We searched for the pressure that gave Al3In3Sb3As2P (Cm) a lattice parameter a of 15.89 Å, within 0.01 Å. The calculations used PBEsol in VASP. We could run the calculations at 0, 0.5, 1, 1.5 and 2 GPa and at no other settings.

The first run was at 0 GPa. It gave 15.99 Å. We had a value that was too high. The physics was clear: pressure usually shortens the lattice parameters. So 1 GPa came next. Its result was 15.89 Å. That met the tolerance. The search was over after two runs.